This search asks which of 11 crystals that contain lead reaches a minimum direct gap of 0.605 eV, with a tolerance of 0.090 eV. The calculations use SCAN+rVV10 in VASP and treat the candidates one by one. We can draw on earlier calculations here, since they give the volume per atom of every candidate. The table that follows summarizes them.

| candidate | structure | volume per atom (Å³) |
|---|---|---|
| SiSnPb2P4 | I-4 | 24.59 |
| CdSnPb2Se4 | R3m | 26.78 |
| ScTaPb2O6 | Pmm2 | 13.63 |
| Pb2SeS | P-4m2 | 37.08 |
| Ba4PbO5 | I4/m | 20.22 |
| PbF3 | Fm-3m | 22.44 |
| MgPb2S3 | Immm | 23.35 |
| HgPb5Se2S4 | P-6m2 | 31.83 |
| CaSn2PbO6 | P4/mmm | 13.19 |
| Pb2SeS | R-3m | 27.45 |
| TaPb2BiO6 | Pmm2 | 16.51 |

A helpful pattern comes from earlier results for crystals that contain lead: when the volume per atom is larger, the minimum direct gap is mostly smaller. We use this to decide where to look. To get started, we calculate CaSn2PbO6 and obtain 2.445 eV. Since the result is too high, the next candidate should have a larger volume per atom. CdSnPb2Se4, at 26.78 Å³, gives 0.469 eV. A linear estimate from the last two results gives a volume per atom of about 25.84 Å³. The closest remaining candidate is SiSnPb2P4, at 24.59 Å³. The result is 0.554 eV. That is close enough to 0.605 eV, which makes this crystal the one we wanted. We needed three runs to find it.